We look for the biaxial strain in the (100) plane that gives Ti2TaAl3 (Pmmm) a volume per atom of 17.22 Å³, within 0.04 Å³, using PBE calculations in SIESTA. You may choose from 0, +1, +2 and +3 %, and no other settings are possible.

The first run, at 0 %, gives 16.50 Å³.

So far the result is too low, and it is known that stretching a crystal usually gives it more volume. The search therefore continues with +1 % and obtains 16.74 Å³.

From a linear estimate based on the last two runs, the target lies near +3.0 %. The closest setting we can use is +3 %, giving 17.24 Å³.

That is close enough to 17.22 Å³ to lie within the tolerance, so the search stops after three runs.